The question here is which of 13 crystals of four elements has an effective electron mass of 0.54 mₑ, within 0.02 mₑ. We calculate the effective electron mass one candidate at a time, with PBE in Quantum ESPRESSO 7.5.

Here is the minimum direct gap for each candidate, as found in earlier calculations.

| candidate | structure | minimum direct gap (eV) |
|---|---|---|
| Cs2TaNbO6 | P4/mmm | 1.4 |
| Al3Ga3In2N8 | Cm | 1.3 |
| NaAgGeO3 | Pmm2 | 0.7 |
| Na7LiB4O10 | P1 | 3.8 |
| ZnCd3Te3Se | R3m | 0.3 |
| MgZn2CdTe4 | P3m1 | 1.0 |
| Ba2SrHf3O9 | P4/mmm | 4.0 |
| In2CdTe2Se2 | C2 | 0.7 |
| YVSi2O8 | I-4m2 | 0.8 |
| CaMgAsI | Pmm2 | 1.4 |
| Mg2ScNbO6 | P4/mmm | 1.7 |
| Sr3GaPO7 | P6_3mc | 3.1 |
| Mg8Te3Se4S | P3m1 | 1.5 |

Earlier results for crystals of four elements show that those with a larger minimum direct gap mostly have a larger effective electron mass. This guides which candidate to try next. The first candidate is Al3Ga3In2N8, and its effective electron mass comes out at 0.17 mₑ. The result is below the target. Next is Mg2ScNbO6, whose minimum direct gap is larger at 1.7 eV, and it comes out at 0.30 mₑ. Below target. Going to a larger minimum direct gap, we calculate Sr3GaPO7 (3.1 eV) and get 0.46 mₑ. The last two results, joined by a straight line, point to a minimum direct gap near 3.8 eV. Running Na7LiB4O10, whose minimum direct gap of 3.8 eV is the nearest among those left, gives 0.54 mₑ. This crystal meets the target within the tolerance. The search took four runs in total.